Target: a density of 16.36 g/cm³ ± 0.50 g/cm³ for CrPt3 (Cu3Au type). Parameter varied: share of Pt replaced by Pd. Method: r2SCAN, the unnamed code. No setting other than 0, 33.3, 50, 83.3 and 100 % can be used in the runs.

The first run is made at 50 % and gives 14.23 g/cm³.

With the result below the target and only one point available, a probe at 100 % follows and yields 10.46 g/cm³.

On a linear estimate the target lies at about 22 %. Of the settings available, 33.3 % is nearest. It gives 15.46 g/cm³.

The change was in the right sense but too small. A run further along, at 0 %, yields 17.90 g/cm³.

Settings 0 % and 33.3 % are neighbours, and the target of 16.36 g/cm³ lies between their results. Neither result is acceptable. The closest is that for 33.3 %, namely 15.46 g/cm³, and linear interpolation between the two suggests the target would be met at about 21 %.